# N (Pa-3): setting the minimum direct gap by strain along [110] under uniaxial stress

At which strain along [110] under uniaxial stress does the minimum direct gap of N (Pa-3) reach 9.370 eV, within 0.005 eV? Calculations with HSE06+D3(BJ) in VASP answer this. Before the calculations, each structure was relaxed with rev-vdW-DF2. Runs are possible only at -3.6, -2.4, -1.2 and 0 %.

A first calculation at 0 % returns 9.474 eV.

With the first run at a limit of the range and its value too high, the remaining choices all lie on one side. The run at -1.2 % yields 9.437 eV.

By a linear estimate, the target lies at about -3.4 %. Running at the nearest setting, -3.6 %, yields 9.369 eV.

This falls within the tolerance, so the search for 9.370 eV ends with three runs.

Each run named in the text is listed here, earliest first.

| strain (%) | minimum direct gap (eV) |
|---|---|
| 0 | 9.474 |
| -1.2 | 9.437 |
| -3.6 | 9.369 |